Here the task is to find, among 9 crystals of space group R3m, a crystal whose band gap is 1.4 eV, with a tolerance of 0.1 eV. Each candidate is calculated separately with vdW-DF-cx, running Quantum ESPRESSO 7.5. For the structures I relied on a prior relaxation with PBE, a separate method from the one behind these numbers. I already know the mean atomic mass of all candidates. Here it is:

| candidate | mean atomic mass (u) |
|---|---|
| Al2In3Sb2As3 | 87 |
| Zn7Te5Se2 | 90 |
| AlInB2As4 | 58 |
| Al2In3Bi2As3 | 104 |
| SiC4 | 15 |
| AlGa3P4 | 45 |
| KBrO3 | 33 |
| Ga3In4As6P | 82 |
| AlInB2N4 | 27 |

Earlier results tell me that, for crystals of space group R3m, the band gap mostly goes down when the mean atomic mass goes up. This guides which candidate I try next.

My first choice is KBrO3, with a result of 3.9 eV.

The result is too high. The next candidate should have a higher mean atomic mass, so I take Zn7Te5Se2, with 90 u, and obtain 0.4 eV.

A straight line through the last two results puts the target at a mean atomic mass of about 74 u. Of the crystals left, Ga3In4As6P comes nearest, at 82 u, and it gives 0.0 eV.

The result for Ga3In4As6P moved away from the target, against the rule of thumb, so the mean atomic mass is not all that matters. I carry on with the search. Since the value lies below the target, I choose a crystal with a lower mean atomic mass. This is AlGa3P4 (45 u), which gives 1.5 eV.

That is within the tolerance, so this is the crystal I was looking for.